Which pressure gives ZrHfCo4Si4 (Cmmm) the mean nearest-neighbour distance we want?

The task is to find the pressure at which ZrHfCo4Si4 (Cmmm) has a mean nearest-neighbour distance of 2.3332 Å, within 0.0020 Å, using PBE calculations in VASP. Here the choice is restricted: a run can be set up at 0, 2.5, 5 and 10 GPa, but nowhere else.

The search opens at 0 GPa, with a result of 2.3699 Å. It is well established that pressure usually brings the atoms closer together. Given that the current value is too high, 2.5 GPa is the natural next choice, and it yields 2.3603 Å. By a linear estimate from the last two runs, the target lies near 9.6 GPa. The run at 10 GPa, the nearest setting available, gives 2.3344 Å. That meets the target within the tolerance, so no further runs are needed.

For reference, the following table collects each run from the account above, in the order it was done.

```json
[
  {"pressure (GPa)": 0, "mean nearest-neighbour distance (Å)": 2.3699},
  {"pressure (GPa)": 2.5, "mean nearest-neighbour distance (Å)": 2.3603},
  {"pressure (GPa)": 10, "mean nearest-neighbour distance (Å)": 2.3344}
]
```